# Screening crystals that contain rhenium by formation energy

Problem: which of 10 crystals that contain rhenium has a formation energy of -0.0805 eV/atom, within 0.0200 eV/atom? The formation energy is calculated with rev-vdW-DF2 in VASP, one candidate at a time.

From earlier calculations, the volume per atom of every candidate is known. The values are:

| candidate | volume per atom (Å³) |
|---|---|
| Re4Te5Se3 (P3m1) | 23.77 |
| ReMoSe2S2 (P3m1) | 18.84 |
| ReMo3S8 (P-6m2) | 17.73 |
| TiReTe2S2 (P3m1) | 22.03 |
| TiReTeSeS2 (P3m1) | 21.04 |
| TaReSe4 (P-6m2) | 21.08 |
| ReMoSe4 (Cm) | 20.34 |
| ReSnTe2S2 (P-6m2) | 23.70 |
| ReSnSe4 (P3m1) | 23.54 |
| ReTeS (R3m) | 20.65 |

Earlier results for crystals that contain rhenium show that those with a larger volume per atom mostly have a higher formation energy. This guides the choice of the next candidate. The search begins with ReMoSe2S2, which gives -0.5469 eV/atom. The value is below the target. The next candidate, TiReTe2S2, has a larger volume per atom of 22.03 Å³ and yields -0.5297 eV/atom. Since the value is below the target, we move to a larger volume per atom and take Re4Te5Se3, whose volume per atom is 23.77 Å³. The result is 0.1262 eV/atom. Linear estimate: volume per atom about 23.22 Å³. Nearest remaining candidate: ReSnSe4, 23.54 Å³. Result: -0.0894 eV/atom. The tolerance is met, and the search ends with this crystal.